# Selecting among crystals that contain sodium by elastic constant C12

The task is to find, among 10 crystals that contain sodium, a crystal whose elastic constant C12 is 21 GPa within 3 GPa. Each candidate is calculated in turn with MACE-MPA-0, using MACE. Before the search, the formation energy of each candidate is known from previous calculations, as listed below.

```
candidate	structure	formation energy (eV/atom)
Na6BiAs	P4/mmm	-0.355
BaNaNbSnO6	F-43m	-2.446
Na3P	ReO3 type	-0.243
KNaO	half-Heusler	-1.137
Na6SbAsO8	P23	-1.737
NaLaBi	I4/mmm	-0.495
NaLi3Nb2Sb2O12	R3	-2.192
NaLaTi2O6	P4/mmm	-3.194
NaLuBiI	P4/mmm	-0.858
Na3Ag3I2O2	P-4m2	-0.826
```

Earlier results for crystals that contain sodium show that those with a higher formation energy mostly have a lower elastic constant C12. This guides the choice of the next candidate. The first candidate is NaLi3Nb2Sb2O12, with an elastic constant C12 of 51 GPa. Above the target: the next choice is KNaO, with a higher formation energy of −1.137 eV/atom, giving 11 GPa. Linear estimate for the formation energy: about −1.401 eV/atom. The nearest remaining candidate, Na6SbAsO8 at −1.737 eV/atom, gives 22 GPa. This crystal is the one sought, and the search ends.